At which share of Si replaced by Bi does the lattice parameter a of Si (Ia-3) reach 6.6255 Å, within 0.0050 Å? Calculations with PET-OMAD-S in UPET answer this. Settings other than 0, 1.56, 3.12 and 6.25 % are not available.

First run: 3.12 %, with 6.6535 Å. The result exceeds the target, and one run cannot show the way, so a run at 6.25 % follows. It yields 6.6967 Å. A straight line through the last two runs reaches the target at about 1.1 %. The nearest available setting, 1.56 %, gives 6.6247 Å. The result is within the tolerance, so the search stops here, after three runs.